The task is to find the share of Sn replaced by Zr giving SnS2 (CdI2 type) a density of 4.43 g/cm³, to within 0.03 g/cm³. Runs are done with PBE+D3(BJ) in GPAW 26.7.0. Calculations can be run at 0, 25, 50, 75 and 100 % and at no other settings.

Run 1 at 0 % gives 4.51 g/cm³.

Since the first run, at an extreme setting, came out too high, settings on only one side are left. Next: 25 %, giving 4.36 g/cm³.

Neither 0 % nor 25 %, adjacent among the available settings, comes within tolerance of the target, although 4.43 g/cm³ lies between their results. The nearer one is 25 % (4.36 g/cm³). Interpolating linearly, the target would be reached at about 13 %.